**Finding the biaxial strain in the (0001) plane that gives SiC (R3m) a target volume per atom**

The task is to find the biaxial strain in the (0001) plane that gives SiC (R3m) a volume per atom of 10.13 Å³, to within 0.03 Å³. The runs use Vashishta in LAMMPS. Calculations are available only at the following settings: -1.2, 0, +1.2 and +2.4 %.

At 0 %, the result is 10.31 Å³.

The value so far is too high. Since stretching a crystal usually gives it more volume, the next run moves to -1.2 %, which gives 10.14 Å³.

The search is complete, since the result now meets the target of 10.13 Å³ within the tolerance. It used two runs.